One at a time, 13 crystals that contain zinc are calculated with r2SCAN+D3(BJ) in the unnamed plane-wave code until one gives a volume per atom of 22.04 Å³ within 0.60 Å³. The table below lists the known mean atomic mass of every candidate.

| candidate | structure | mean atomic mass (u) |
|---|---|---|
| Zn3CdTe4 | Pm | 102.37 |
| ZnBeSe2 | P-4m2 | 58.08 |
| ZnCuO2 | C2/m | 40.23 |
| Zn2GaCuS4 | I-42m | 49.03 |
| MgZnCd2TeSe3 | P1 | 84.88 |
| ZnHgSn2O4 | P4/nmm | 70.92 |
| ZnSe | P6_222 | 72.18 |
| ZnSnO2 | C2/m | 54.02 |
| ZnGeN2 | P-6m2 | 41.51 |
| ZnO | P4_2/mnm | 40.69 |
| MgZn3S4 | P3m1 | 43.59 |
| BaSrZn2S2O2 | Amm2 | 56.48 |
| Zn3CdSe2S2 | R3m | 66.33 |

Guided by earlier results for crystals that contain zinc, in which a higher mean atomic mass mostly accompanies a larger volume per atom, the search picks candidates accordingly. For MgZn3S4, the first candidate, the calculated volume per atom is 20.01 Å³. Since the value is too low, Zn2GaCuS4 is tried next, having a higher mean atomic mass of 49.03 u. It yields 18.78 Å³. Against expectation, Zn2GaCuS4 moves the result away from the target, so more than mean atomic mass is at work. The search proceeds. A higher mean atomic mass is needed, and ZnBeSe2 (58.08 u) is calculated next, returning 19.54 Å³. From a straight line through the two latest points, the target lies near a mean atomic mass of 87.85 u. We calculate MgZnCd2TeSe3, at 84.88 u, and obtain 27.59 Å³. A straight line through the last two results puts the target at a mean atomic mass of about 66.40 u. Closest among those left is Zn3CdSe2S2 (66.33 u), which gives 22.18 Å³. The result matches the target of 22.04 Å³, so this crystal is the one sought.